Finding the share of In replaced by Y that gives GaInN2 (P3m1) a chosen density

The question is which share of In replaced by Y gives GaInN2 (P3m1) a density of 6.58 g/cm³, with a tolerance of 0.06 g/cm³. Runs with PBEsol in VASP 6.6.1 settle it. The setting must come from the list 0, 33.3, 66.7 and 100 %, as these are the only values at which a run is possible.

The search opens with a run at 100 %. It yields 5.30 g/cm³. With the first run at the outermost setting and its value too low, all remaining settings lie on a single side. The calculation therefore continues with 66.7 %, which yields 5.73 g/cm³.

The last two runs, joined by a straight line, point to roughly 1 %. We choose 0 %, the nearest available setting, and find 6.59 g/cm³. Here the result reaches the target of 6.58 g/cm³ within the tolerance, and the search ends.